At which pressure does the lattice parameter c of AlH3 (R-3c) reach 11.690 Å, within 0.010 Å? Answered by PBEsol calculations in VASP. Runs are possible only at 0, 1.5, 3, 4.5 and 6 GPa.

The first setting, 3 GPa, gives 11.623 Å. Because pressure usually shortens the lattice parameters and the current value is too low, 0 GPa is tried next. It gives 11.766 Å. By a linear estimate the target lies at about 1.6 GPa. Next run at 1.5 GPa, the nearest setting: 11.692 Å. This is within tolerance, and the search ends after three runs.